The goal is a film height of 10.915 Å for CaBiS2F (single layer), within 0.005 Å. We look for the share of Ca replaced by Ba that gives it. The runs use r2SCAN in the unnamed code. The catch is that runs exist for 0, 25, 50, 75 and 100 % and for nothing in between.

First try: 75 %. That gives 11.029 Å.

We are above the target. To learn which way to move, we run at 50 %. The result is 10.950 Å.

Still short of the target, though moving the right way. At 25 % we get 10.916 Å.

This is close enough to 10.915 Å. We are done, after three runs.